Here we look for a pressure that brings the minimum direct gap of BN (zinc blende) to 10.69 eV. The tolerance is 0.01 eV. The runs use HSE06@PBE in GPAW. The structures used here come from an earlier relaxation with PBEsol. The calculations can be done at 0, 5, 10 and 20 GPa. No other settings are available.

First run: at 0 GPa, we get 10.62 eV. The first run sat at one end of the settings, and the value was too low. There is nowhere to go but the other way. So the next run uses 5 GPa, which gives 10.68 eV. That is within the tolerance, so the search stops here.